Which of these 13 crystals of two elements has a longitudinal speed of sound of 5.24 km/s, within 0.10 km/s? We'll check them one by one, using PBE in GPAW. We already know the mean nearest-neighbour distance of each candidate from earlier calculations. Here they are.

| candidate | structure | mean nearest-neighbour distance (Å) |
|---|---|---|
| Ge3Sn | P-4m2 | 2.57 |
| FePd3 | Cu3Au type | 2.75 |
| InAg3 | Cu3Au type | 2.99 |
| FeSe | NiAs type | 2.53 |
| IrSi | P2_13 | 2.49 |
| NbH2 | fluorite | 1.97 |
| InSb | wurtzite | 2.86 |
| Al2Cu | antifluorite | 2.51 |
| ScSe | rock salt | 2.73 |
| ZnO | rock salt | 2.16 |
| CaPt2 | cubic Laves | 2.89 |
| ScP | rock salt | 2.66 |
| Ag3Au | Cu3Au type | 2.93 |

Here is a useful trend. Among crystals of two elements, when the mean nearest-neighbour distance is larger, the longitudinal speed of sound is mostly lower. Earlier results show this. We follow it.

Let's begin with Ag3Au. We get 3.40 km/s. The value is too low, so we move to a smaller mean nearest-neighbour distance. We take Al2Cu (2.51 Å) and get 6.44 km/s. From the last two points, a straight line gives a mean nearest-neighbour distance of roughly 2.68 Å. ScP is closest among the rest, at 2.66 Å. We get 7.38 km/s. The rule of thumb didn't hold for ScP. Its result is further from the target. The mean nearest-neighbour distance alone doesn't decide it. We carry on. As the value is too high, CaPt2 is calculated next, its mean nearest-neighbour distance being larger at 2.89 Å. The result is 4.10 km/s. A linear estimate from the last two results says: mean nearest-neighbour distance near 2.81 Å. The nearest candidate left is InSb, with 2.86 Å. Result: 3.42 km/s. The result for InSb moved away from the target. That goes against the rule of thumb. So the mean nearest-neighbour distance isn't all that counts. We keep going. We are below the target, so a crystal with a smaller mean nearest-neighbour distance comes next. For ScSe, with 2.73 Å, the value is 5.19 km/s. That matches 5.24 km/s. This is the one. It took six runs.